The question is which of 10 crystals that contain titanium has a density of states near the Fermi level of 0.402 states/eV per atom, within 0.020 states/eV per atom. The density of states near the Fermi level is calculated for one candidate at a time with rSCAN in Quantum ESPRESSO. The crystal structures had been relaxed with r2SCAN before these calculations. The following table gives the mean atomic mass of each candidate, which is already known.

```
candidate  structure  mean atomic mass (u)
TiMoS3        P2_1/m                    48
TiNbN2          Pmm2                    42
TiNbMoSi6         P2                    45
TiTaNb2C4       P2/m                    58
TiMo            Cmmm                    72
TiTaAl3Co       Amm2                    61
TiNbN2        P4/mmm                    42
TiW               R3                   116
TiH2          I4/mmm                    17
ScTiN2        P4/mmm                    30
```

The choice draws on earlier results for crystals that contain titanium: those with a higher mean atomic mass mostly show a higher density of states near the Fermi level.

The first candidate is TiTaNb2C4, with a density of states near the Fermi level of 0.337 states/eV per atom. The value lies below the target, so the search turns to a higher mean atomic mass and takes TiTaAl3Co, at 61 u. This gives 0.402 states/eV per atom. Its value matches the target of 0.402 states/eV per atom within the tolerance, so the search ends here.